# Effect of pressure on the lattice parameter c of SiO2 (rutile), with a target value in view

The aim is to find the pressure at which SiO2 (rutile) has a lattice parameter c of 2.668 Å, to within 0.001 Å. I use PET-OMat-S+D3(BJ) in UPET 0.3.1. Runs are available at 0, 2, 4 and 8 GPa and at no other settings.

The first run, at 4 GPa, gives 2.675 Å. So far the result is too high. Because pressure usually shortens the lattice parameters, the next run used 8 GPa. It gives 2.668 Å. It matches the target of 2.668 Å within the tolerance. Search complete.